This section searches 11 crystals that contain scandium for a mean nearest-neighbour distance of 1.956 Å, within 0.010 Å. Each candidate is calculated in turn with SevenNet-0+D3(BJ) in SevenNet. The table below lists the known mean atomic mass of each candidate.

| candidate | mean atomic mass (u) |
|---|---|
| Sc2GaInO6 (Cm) | 37 |
| ScAlIn2O6 (Cm) | 40 |
| Sc2ZrSiO7 (Cmc2_1) | 29 |
| ScBi2SbTe4Se2 (Pm) | 125 |
| Sc2SiGeO7 (C2/m) | 28 |
| ScNbPb2O6 (Pmm2) | 65 |
| Sc2GaN3 (Immm) | 34 |
| ScGa6InN8 (R-3m) | 43 |
| ScAl2BiO6 (P2_1/c) | 40 |
| ScTaO4 (P2/c) | 48 |
| Sc2Cd3SnO8 (Cm) | 48 |

Among crystals that contain scandium, a higher mean atomic mass mostly goes with a larger mean nearest-neighbour distance. The search uses this to pick candidates. The first run is for ScAl2BiO6. It gives 1.845 Å. The target is higher than this. A higher mean atomic mass is needed. ScTaO4, with 48 u, yields 1.963 Å. The tolerance is met. The search ends after two runs.